Finding the strain along [110] under uniaxial stress that gives SrWO4 (I4_1/a) a chosen transverse strain

For SrWO4 (I4_1/a), the question is at which strain along [110] under uniaxial stress the transverse strain reaches -0.84 %, within 0.09 %. Calculations with optB88-vdW in SIESTA answer it one run at a time. It helps to keep in mind that the calculations cover just -3, -1.5, +1.5 and +3 %, and nothing beyond these settings.

Starting at -3 %, the calculation returns 0.94 %. The value so far is too high. Since a crystal that is stretched in one direction usually shrinks across it, the next setting to try is -1.5 %, on the side this points to. It gives 0.46 %. A straight line through the last two runs reaches the target at about +2.6 %. The nearest available setting is +3 %, which gives -0.87 %. That result lies within the tolerance, and the search ends here, after three runs.